Searching among crystals that contain phosphorus for a given effective electron mass

Among 16 crystals that contain phosphorus, we look for one whose effective electron mass is 1.146 mₑ, to within 0.030 mₑ. Each candidate is calculated in turn with LDA, using SIESTA.

Previous calculations provide the minimum direct gap for all candidates. They are shown in the table that follows.

```
candidate    structure  minimum direct gap (eV)
NaCaP            P-62m                      1.2
Al4AsP3           P3m1                      2.0
AlGaIn2P4          R3m                      0.8
Al3In2As3P2        R3m                      1.0
Ga4InAsP4          R3m                      0.8
LiPO2             P3m1                      2.1
NaLi5P2           P3m1                      1.8
AlGaIn3P5          R3m                      0.8
Al2In3As3P2        R3m                      0.7
Ga2AsP              Cm                      1.2
Al4AsP3           Amm2                      1.3
IrP2            P2_1/c                      1.6
Mg3AsP            Pmm2                      1.2
Ga2In3AsP4         R3m                      0.5
ZnInPS             R3m                      0.8
Li2P3             C2/m                      0.7
```

The choice is guided by what earlier results show for crystals that contain phosphorus: a larger minimum direct gap usually comes with a larger effective electron mass.

Starting with NaCaP, we find an effective electron mass of 0.288 mₑ.

To bring the value up, we move to a larger minimum direct gap and take LiPO2, at 2.1 eV. The calculation gives 1.129 mₑ.

This crystal is therefore the one we were looking for.